At what biaxial strain in the (001) plane does the volume per atom of Li4AlGa3O8 (P1) reach 10.19 Å³ within 0.03 Å³? Runs with PET-OMAD-S+D3(BJ) in UPET settle this. Calculations are available only at -2.4, -1.2, 0, +1.2 and +2.4 %, so the answer must be chosen from these settings.

The search begins at -2.4 % with a value of 10.07 Å³. It is known that stretching a crystal usually gives it more volume. The present value is too low, so the search moves to 0 % and obtains 10.31 Å³. A linear estimate places the target at about -1.2 %. At -1.2 %, the nearest available setting, the result is 10.18 Å³. This agrees with the target of 10.19 Å³ within the tolerance, so the search ends after three runs.